### Finding a target minimum direct gap among crystals of four elements

We search 11 crystals of four elements for a minimum direct gap of 2.317 eV, within 0.100 eV. Each candidate is calculated in turn with r2SCAN in the unnamed code. The following table lists the mean nearest-neighbour distance of the candidates. All values come from earlier calculations.

```
candidate          mean nearest-neighbour distance (Å)
Cs2BiSbTe4 (C2/m)                                3.303
Al2InSbAs2 (P3m1)                                2.549
SrMg2AsP (P4mm)                                  2.641
Sr2ZrPbO6 (Amm2)                                 2.184
GaInCu2Te4 (I-4)                                 2.615
CaCdSn2P4 (I-4)                                  2.563
Li4HfCO6 (C2)                                    1.689
ZnHgSeS (R3m)                                    2.417
Al2InBN4 (P-42m)                                 1.777
YAlBN3 (P3m1)                                    1.787
ZrHf2Pb3O9 (Pmm2)                                2.135
```

In earlier results for crystals of four elements, the mean nearest-neighbour distance and the minimum direct gap mostly move in opposite directions. A larger mean nearest-neighbour distance thus points to a smaller minimum direct gap. This guides the choice.

SrMg2AsP is calculated first. It gives 2.111 eV. This is too low. So a crystal with a smaller mean nearest-neighbour distance is next: CaCdSn2P4, with a mean nearest-neighbour distance of 2.563 Å. It gives 1.124 eV. This result goes the wrong way. By the rule of thumb, CaCdSn2P4 should have come closer. Clearly the mean nearest-neighbour distance is not the only factor. The search continues. Since the result is too low, Sr2ZrPbO6 comes next. Its mean nearest-neighbour distance of 2.184 Å is smaller. The calculation gives 1.781 eV. The last two results define a straight line. It meets the target at a mean nearest-neighbour distance of about 1.875 Å. YAlBN3, at 1.787 Å, is nearest among those left. It yields 2.341 eV. This is the crystal that was looked for. The search took four runs.